The target is a volume per atom of 25.788 Å³, within 0.300 Å³, among 10 crystals of space group P-43m. Each candidate's volume per atom is calculated in turn with PBEsol in VASP. The candidates and their known mean atomic masses are as follows.

```
candidate  mean atomic mass (u)
Nb2Cd3Bi4                151.00
Mg4ZrN4                   27.16
Mn4Se3S                   61.09
Eu4ClF7                   64.69
Be4Te3Se                  62.23
Be4Te3S                   56.36
Be4Te3O                   54.36
VCu3S4                    46.23
VCu3Te4                   94.00
Cu3BiS4                   65.98
```

The choice of candidates rests on earlier results for crystals of space group P-43m: those with a higher mean atomic mass mostly have a larger volume per atom.

First candidate: Cu3BiS4, giving 19.739 Å³. Since the value is too low, the next choice is VCu3Te4, whose mean atomic mass is higher at 94.00 u. The result is 24.443 Å³. The value is too low, so a higher mean atomic mass is needed. Nb2Cd3Bi4, at 151.00 u, gives 30.596 Å³. No crystal was found. Given the results so far and the rule that set the order of the search, the window for the mean atomic mass is 94.00 u to 151.00 u. None of the remaining candidates lies in that window. The closest result: VCu3Te4, with 24.443 Å³.